For SrO (rock salt), we search for the share of O replaced by S that gives a lattice parameter a of 5.74 Å within 0.04 Å, calculating each setting with PBE in GPAW. Keep in mind that calculations are available only at 0, 25, 50, 75 and 100 %, so the answer has to be one of these settings.

A first run at 75 % gives 5.91 Å. The value is above the target. With only one point we cannot yet tell the direction, so we try 50 %, which gives 5.72 Å. This is within the tolerance, so the search stops here.